The aim is to find the biaxial strain in its plane at which Hf3TiS8 (single layer) has a band gap of 0.71 eV, within 0.02 eV. Each run is a PBEsol calculation in the unnamed code. The choice of setting is restricted to -2, -1, 0, +1 and +2 %.

Starting at 0 % gives 0.55 eV. This is below the target. One run does not show which way to go, so a second run is made at −1 %. It gives 0.46 eV.

A straight line through the last two runs reaches the target at about +1.8 %. The nearest available setting is +2 %, which gives 0.71 eV. That meets the target of 0.71 eV. Search complete.